Search among point defects in crystals that contain carbon for a crystal with a specified substitution energy

From 9 point defects in crystals that contain carbon, a crystal with a substitution energy of 1.3 eV, within 0.2 eV, was sought. Each candidate was calculated individually with PBEsol in VASP 6.6.1. Values of the change in volume per atom from earlier calculations are given for all candidates in the table that follows.

```
candidate  crystal structure                      defect  change in volume (%)
Sc6AlInC2             P4/mmm   W-doped, cell of 30 atoms                 −2.04
NbC                rock salt  Sn-doped, cell of 32 atoms                  1.22
TaC                rock salt  Mo-doped, cell of 32 atoms                 −0.43
GeSiC2                 P-4m2  As-doped, cell of 32 atoms                  4.57
TaSi3C4                 P3m1   N-doped, cell of 32 atoms                 −0.72
NbSiC2                   R3m  In-doped, cell of 28 atoms                  3.00
Nb4Al2CN               P-3m1  Bi-doped, cell of 32 atoms                  2.82
Na4CaCS                P-6m2   P-doped, cell of 28 atoms                  0.75
Re2C                P6_3/mmc  Mn-doped, cell of 24 atoms                 −1.27
```

The choice was guided by earlier results for point defects in crystals that contain carbon, in which a larger change in volume per atom mostly went with a higher substitution energy.

The first candidate was Bi-doped Nb4Al2CN, for which the substitution energy came out as 5.4 eV. The value was above the target. A crystal with a smaller change in volume per atom, N-doped TaSi3C4 at −0.72 %, was calculated next and yielded −1.1 eV. A linear estimate from the two most recent results put the target near a change in volume per atom of 0.59 %. The closest remaining candidate was P-doped Na4CaCS, with 0.75 %, which yielded 2.5 eV. From the last two results, a straight line indicated a change in volume per atom of about 0.26 %. Of the crystals not yet calculated, Mo-doped TaC (−0.43 %) was closest and gave 1.4 eV. With this result, the crystal that was looked for had been found.